Substitution energy among silicon-doped crystals

Out of 10 silicon-doped crystals, which one has a substitution energy of -2.08 eV (within 0.10 eV)? To find out, we calculated the substitution energy for the candidates one after the other, using PET-OMat-S in UPET 0.3.1.

From earlier calculations we already know the change in volume per atom for every candidate. These values are shown here:

```
candidate  crystal structure                      defect  change in volume (%)
Al2GaInO6                 Cm  Si-doped, cell of 40 atoms                -3.726
ScAl2GaN4               P3m1  Si-doped, cell of 32 atoms                -0.575
AlAuO2              P6_3/mmc  Si-doped, cell of 32 atoms                -0.129
AlGaInN3                  Cm  Si-doped, cell of 36 atoms                -2.957
GaAl3As4                P2/m  Si-doped, cell of 32 atoms                -0.283
Ga3AsP2                 P3m1  Si-doped, cell of 24 atoms                 0.819
GaIn2BiP2               P3m1  Si-doped, cell of 24 atoms                -3.575
GaIn2As3                P3m1  Si-doped, cell of 24 atoms                -2.107
GaN              zinc blende  Si-doped, cell of 32 atoms                -1.431
BaMg2Al2                  Cm  Si-doped, cell of 30 atoms                -0.991
```

Earlier results for silicon-doped crystals show that those with a larger change in volume per atom mostly have a higher substitution energy. We used this to guide which candidate to try.

The first candidate is Si-doped AlAuO2, and its substitution energy comes out as 1.94 eV. The result is too high. Si-doped Al2GaInO6, with a change in volume per atom of -3.726 %, is a candidate with a smaller change in volume per atom, and it gives -2.02 eV. Since this is within the tolerance of the target, we can stop here.